The question is which strain along [0001] under uniaxial stress brings the c-axis lattice thermal conductivity at 300 K of GaAlAs2 (P3m1) to 26.92 W/(m K), within 0.20 W/(m K). Each run uses PBEsol in GPAW 26.7.0. Available settings for runs: 0, +1.2, +2.4 and +3.6 %, and none in between.

At 0 %, the result is 27.62 W/(m K). The first run used the extreme setting and gave a value that is too high, so only settings on one side remain. The next is +1.2 %, which gives 26.92 W/(m K). The result lies within tolerance, and the search is complete after two runs.